**Finding the thickness of a film with (110) faces that gives InP (zinc blende) a chosen ionisation energy**

The task is to find the thickness of a film with (110) faces at which InP (zinc blende) has an ionisation energy of 5.366 eV, within 0.004 eV. The calculations are carried out with vdW-DF2 in SIESTA 5.4.2. Structural relaxation was done beforehand, with PBEsol. Calculations are possible at 4.2, 8.3, 12.5 and 16.6 Å, but not at any setting in between.

The first calculation is made at 8.3 Å and gives 5.410 eV. This lies above the target, and one point alone does not tell us which way to move. At 12.5 Å we obtain 5.375 eV. That moved the value the right way, though not far enough. Going further, to 16.6 Å, gives 5.364 eV. This is within the tolerance, so the search stops here.